**Finding the biaxial strain in the (001) plane that gives SiGeN2O (Cc) a chosen band gap**

This section asks what biaxial strain in the (001) plane brings the band gap of SiGeN2O (Cc) to 5.338 eV. A tolerance of 0.010 eV applies, and the calculations use HSE06@PBE in GPAW. The geometries used here come from an earlier relaxation with PBEsol. Calculations are available only at 0, +0.5, +1 and +1.5 %.

A first run at +1.5 % gives 5.171 eV.

The opening run, at an outermost setting, returned a value below the target. All remaining candidates lie on one side of it. The search continues with +0.5 %, which gives 5.336 eV. With this value the target is reached within the tolerance. The search is complete.